**A search among crystals that contain gallium for a given longitudinal speed of sound**

Among 13 crystals that contain gallium, one with a longitudinal speed of sound of 7.2 km/s, within 0.2 km/s, is sought. Calculations with PET-MAD-S 1.6 in UPET are run one candidate at a time.

Earlier calculations give the volume per atom of each candidate. The table lists these values.

| candidate | volume per atom (Å³) |
|---|---|
| Al2Ga5N7 (R-3m) | 9.06 |
| Ga4SbAsP2 (Cm) | 22.89 |
| Al2GaAs2P (P1) | 22.05 |
| Ga3In2BSb6 (P3m1) | 29.01 |
| GaAs (NiAs type) | 19.19 |
| GaIn2Sb2N (P3m1) | 25.85 |
| ScGa5N6 (Cm) | 11.85 |
| Sc2GaN3 (P4/mmm) | 10.77 |
| Ga5As4P (I-4m2) | 22.28 |
| GaAs (R-3m) | 23.00 |
| GaIn2P3 (P3m1) | 23.89 |
| Ga2InN3 (I-4m2) | 12.68 |
| Ga5Sb4As (I-4m2) | 27.63 |

Among crystals that contain gallium, a larger volume per atom mostly goes with a lower longitudinal speed of sound. This follows from earlier results and guides the search.

1. The first candidate is Ga4SbAsP2. Its longitudinal speed of sound comes out at 4.9 km/s.
2. The result is below the target. The next choice is Ga2InN3, with a smaller volume per atom of 12.68 Å³. It gives 6.6 km/s.
3. Joining the last two results by a straight line points to a volume per atom near 9.08 Å³. Al2Ga5N7 is nearest among those left, with 9.06 Å³, and gives 8.5 km/s.
4. A straight line through the last two points suggests a volume per atom of about 11.54 Å³. The candidate left that comes nearest is ScGa5N6, with 11.85 Å³. It gives 7.3 km/s.

This is the crystal we were looking for. No more candidates are needed.